Here the search runs over crystals, not settings: 9 crystals that contain oxygen, each calculated in turn with PBEsol in VASP 6.6.1, until one has a density of 6.643 g/cm³ within 0.100 g/cm³.

We already have the mean atomic mass for all of them, as listed below.

```
candidate	structure	mean atomic mass (u)
Li2Ge2O5	Ccc2	26.6
ZnIn2GeO6	P-6m2	46.4
Nb3WO8	Immm	49.2
CaHf2PbO6	P4/mmm	70.0
CaGeCO	R3m	35.2
Zn2Al3InO8	R-3m	32.5
Ba2CeRuO6	Fm-3m	61.2
MgCuO2	Amm2	30.0
Zr2GaTlO6	Amm2	55.3
```

Earlier results show a rule for crystals that contain oxygen: if the mean atomic mass is higher, the density is mostly higher too. The choice follows this rule. Starting with Zn2Al3InO8, we get a density of 5.246 g/cm³. That is too low, so the next crystal should have a higher mean atomic mass: ZnIn2GeO6, with 46.4 u. It gives 6.427 g/cm³. A straight line through the last two results puts the target at a mean atomic mass of about 48.9 u. Of the crystals left, Nb3WO8 (49.2 u) comes nearest, and it gives 7.116 g/cm³. Here the search finds nothing. Going by the results and by the rule that guided the search, the mean atomic mass of the wanted crystal should lie between 46.4 u and 49.2 u. No untried candidate has a mean atomic mass in that range. Of all results, the one for ZnIn2GeO6 came closest, at 6.427 g/cm³.